Finding the pressure that gives Zr2Ni (I4/mcm) the wanted volume per atom

We want the pressure at which Zr2Ni (I4/mcm) has a volume per atom of 17.59 Å³, within 0.04 Å³. The calculations for this are done with PBE in CP2K 2026.2. One practical point before we go on: calculations can be done only at 0, 1.5, 3 and 6 GPa.

Our first run is at 0 GPa. It gives 18.40 Å³. The current result is too high. We can use what we know, namely that pressure lowers the volume per atom, to pick 1.5 GPa as the next setting. It gives 18.18 Å³.

Following a straight line through the last two runs, the target should be at about 5.5 GPa. So we try 6 GPa, the nearest available setting, and get 17.58 Å³. We have hit the target of 17.59 Å³ closely enough, so no more runs are needed. In total the search took three runs.

The table below lists every run described above, in the order in which it was made.

| pressure (GPa) | volume per atom (Å³) |
|---|---|
| 0 | 18.40 |
| 1.5 | 18.18 |
| 6 | 17.58 |